This section seeks, among 10 point defects in crystals that contain nitrogen, one whose maximum gap near the Fermi level is 0.601 eV within 0.060 eV. Each candidate is calculated in turn with LDA in the unnamed plane-wave code. The table below lists the distance to the site's neighbours of each candidate, taken from earlier calculations.

| candidate | crystal structure | defect | mean distance to neighbours (Å) |
|---|---|---|---|
| Ga2InN3 | P3m1 | Pb-doped, cell of 36 atoms | 2.162 |
| Si3Ge3N8 | Imm2 | Al-doped, cell of 28 atoms | 1.861 |
| AlGa2N3 | P3m1 | Sn-doped, cell of 48 atoms | 2.070 |
| Zr2SN2 | P6_3/mmc | F-doped, cell of 40 atoms | 2.909 |
| YSc2In2N5 | Imm2 | O-doped, cell of 30 atoms | 2.321 |
| Hf3Ti3N4O6 | Amm2 | F-doped, cell of 48 atoms | 2.140 |
| Sc3In2N5 | R-3m | Al-doped, cell of 30 atoms | 2.133 |
| H4NF | P6_3mc | S-doped, cell of 36 atoms | 1.642 |
| Sc3InN4 | Cmmm | O-doped, cell of 32 atoms | 2.283 |
| Sc2InN3 | P-3m1 | Ge-doped, +3% biaxial strain in the (0001) plane, cell of 24 atoms | 2.213 |

Within point defects in crystals that contain nitrogen, earlier results show that the maximum gap near the Fermi level is mostly smaller where the distance to the site's neighbours is larger. This tendency guides the selection.

A first calculation for Al-doped Sc3In2N5 yields 1.084 eV.

With the value too high, O-doped Sc3InN4 follows, having a larger distance to the site's neighbours of 2.283 Å. It gives 0.765 eV.

Linear estimation from the last two results gives a distance to the site's neighbours of about 2.360 Å. Of the remaining crystals, O-doped YSc2In2N5, at 2.321 Å, lies nearest, and it yields 0.989 eV.

With O-doped YSc2In2N5, the result departs from the target rather than approaching it, so distance to the site's neighbours does not account for everything. The search proceeds. Next comes F-doped Zr2SN2, chosen for its larger distance to the site's neighbours of 2.909 Å because the last result was too high, and it yields 0.655 eV.

With this result inside the tolerance, the search among crystals ends after four runs.